In this search, the setting that changes is the biaxial strain in the (100) plane, and the goal is an in-plane stress of 5.16 GPa for VO2 (rutile), within 0.50 GPa. All runs use PBEsol in VASP 6.6.1. It helps to keep in mind that the calculations cover just -1.6, -0.8, +0.8 and +1.6 %, and nothing beyond these settings.

At -0.8 %, the starting point, the result is -2.34 GPa. The value so far is too low. Since more stretching needs more tensile stress, the next setting to try is +1.6 %, on the side this points to. It gives 4.94 GPa. At +1.6 % we get 4.94 GPa, close enough to 5.16 GPa. The search is complete after two runs.